For SrLaGaO4 (I4mm), we look for the biaxial strain in the (100) plane at which the density equals 6.56 g/cm³ within 0.01 g/cm³. Each run uses PET-MAD-S 1.6 in UPET. Our calculations admit no settings other than -1.5, -1, -0.5 and 0 %.

At 0 %, the starting point, the calculation yields 6.44 g/cm³. So far the value is too low. Given that stretching a crystal usually lowers its density, the search turns to -0.5 %, where the calculation yields 6.48 g/cm³. The last two runs, joined by a straight line, point to roughly -1.50 %. We choose -1.5 %, the nearest available setting, and find 6.56 g/cm³. This lies within the tolerance, and the search ends after three runs.